The question is which biaxial strain in the (010) plane gives Zn6CdO7 (Imm2) a density of 5.486 g/cm³, with a tolerance of 0.007 g/cm³. MACE-MPA-0 calculations in MACE settle it. The choice is limited to 0, +0.8, +1.6 and +2.4 %, since calculations are possible at these settings and at no others.

Starting at 0 %, the result is 5.636 g/cm³.

It is known that stretching a crystal usually lowers its density. Because the current value is too high, the next run used +0.8 % and obtained 5.588 g/cm³.

Drawing a straight line through the last two results puts the target near +2.50 %. The run at +2.4 %, the nearest setting, gives 5.490 g/cm³.

Since the result is within the tolerance, the search ends.